## Finding a target effective hole mass among crystals of three elements

Task: which of 9 crystals of three elements has an effective hole mass of 2.330 mₑ, within 0.080 mₑ? We calculate the effective hole mass with WC in SIESTA 5.4.2, one candidate at a time. We did not relax the structures with the same method. The relaxation was done before, with r2SCAN.

Earlier calculations provide one more number per candidate, the minimum direct gap. See the table.

| candidate | structure | minimum direct gap (eV) |
|---|---|---|
| Ga2HgSe4 | I-4 | 1.046 |
| Zn4TeSe3 | P3m1 | 0.576 |
| Cd6TeS5 | C2 | 0.845 |
| Zn5Te4Se | R3m | 0.818 |
| HfWO5 | Pm | 1.671 |
| Zn3HgS4 | P3m1 | 0.818 |
| TlAg3Se2 | C2/m | 0.423 |
| AlGa2P3 | Cm | 1.484 |
| Na2GeO3 | Cmc2_1 | 3.429 |

Earlier results for crystals of three elements show a pattern. Those with a larger minimum direct gap mostly have a larger effective hole mass. This guides our choice.

Candidate 1 is TlAg3Se2. We get an effective hole mass of 0.239 mₑ. This falls short. We try HfWO5, with a larger minimum direct gap of 1.671 eV. It gives 2.316 mₑ. This value is close enough to 2.330 mₑ. We have found our crystal.